### Minimum direct gap of HfGeO4 (I4_1/a) as a function of strain along [110] under uniaxial stress

This entry determines the strain along [110] under uniaxial stress at which the minimum direct gap of HfGeO4 (I4_1/a) reaches 3.956 eV, within 0.007 eV, using PBE calculations in VASP 6.6.1. Runs exist for 0, +0.75, +1.5 and +2.25 % only.

Starting at 0 % yields 4.105 eV. Too high a value at the very first setting, which lies at one end of the range, leaves settings on one side only. Of these, +0.75 % is tried next and gives 4.065 eV. On a straight line through the previous two results the target falls at about +2.79 %. Running at +2.25 %, the nearest setting, gives 3.957 eV. With that, the result lies within the tolerance, and the search stops after three runs.

The table below gives every run in the sequence in which it was performed.

| strain (%) | minimum direct gap (eV) |
|---|---|
| 0 | 4.105 |
| 0.75 | 4.065 |
| 2.25 | 3.957 |